Tuning the band gap of AlB2N3 (Fmm2) by pressure

At which pressure does the band gap of AlB2N3 (Fmm2) reach 2.141 eV, within 0.008 eV? I answer this question with calculations using rev-vdW-DF2 in VASP. Calculations are available only at the following settings: 0, 0.5, 1 and 1.5 GPa.

I started the search at 0 GPa, where the value comes out as 2.199 eV. I began at one end of the range of settings, and the result there was too high. All remaining candidates lie on the opposite side, so the second run uses 0.5 GPa. It gives 2.138 eV. This lies within the tolerance of the target, so I end the search here, after two runs.